Here the goal is a defect formation energy of 10.8 eV, to within 0.3 eV, among 12 point defects in crystals that contain hafnium. I did the calculations one by one with PBEsol in VASP 6.6.1. The table below lists the outward shift of the neighbours of every candidate, as known from earlier calculations.

```
candidate   crystal structure                                                                         defect  mean outward shift of neighbours (Å)
Zr2HfN3                I4/mmm                                                   Zr vacancy, cell of 29 atoms                                  0.07
Zr2HfTiO8                 I-4                              Hf-on-Zr antisite (4-fold site), cell of 24 atoms                                 -0.01
Hf4CN3                 I4/mmm                             Hf vacancy (next to 2 C and 4 N), cell of 31 atoms                                  0.08
ZrHfCN                   P3m1                                            Hf-on-Zr antisite, cell of 36 atoms                                 -0.02
LiYZrHf                  P3m1                                                   Li vacancy, cell of 35 atoms                                 -0.01
Hf2NbN3                  Immm                                      N vacancy (site 1 of 2), cell of 29 atoms                                  0.03
ZrHfTiN3                 P2/m                                            Hf-on-Zr antisite, cell of 24 atoms                                 -0.03
ZrHf3N4                  Cmmm  Hf-on-Zr antisite, +0.75% biaxial strain in the (001) plane, cell of 32 atoms                                 -0.04
HfTi2VO8                 Cmmm                                                   Ti vacancy, cell of 23 atoms                                  0.18
Sc4ZrHfO10               Amm2                            O vacancy (next to 2 Sc and 1 Zr), cell of 31 atoms                                  0.02
ZrHf2TiN4                P2/m                                     Hf vacancy (site 2 of 2), cell of 31 atoms                                  0.10
ZrHf5N6                  P2/m                                     Hf vacancy (site 1 of 3), cell of 23 atoms                                  0.09
```

For point defects in crystals that contain hafnium, earlier results show that those with a larger outward shift of the neighbours mostly have a higher defect formation energy, so I used that to guide the choice.

I began with the Hf-on-Zr antisite in Zr2HfTiO8. Its defect formation energy comes out at -0.3 eV. The value is too low, so the Hf vacancy in ZrHf2TiN4 is tried next for its larger outward shift of the neighbours of 0.10 Å. It gives 2.6 eV. To bring the value up, the Ti vacancy in HfTi2VO8 is chosen for its larger outward shift of the neighbours (0.18 Å). Result: 10.8 eV. This crystal is the one I was searching for.